## A scan over the pressure to reach a wanted volume per atom for Ti (bcc)

For Ti (bcc), we look for the pressure at which the volume per atom comes to 16.68 Å³ within 0.04 Å³. All runs use PBE and are done in VASP. Runs can be done at 0, 1.5, 3 and 6 GPa, but not at any setting in between or beyond.

The search begins at 0 GPa, with a result of 17.16 Å³. Physics helps here: pressure lowers the volume per atom. As the current value is too high, we move to 3 GPa. The result is 16.70 Å³. That falls close enough to 16.68 Å³, and the search is done.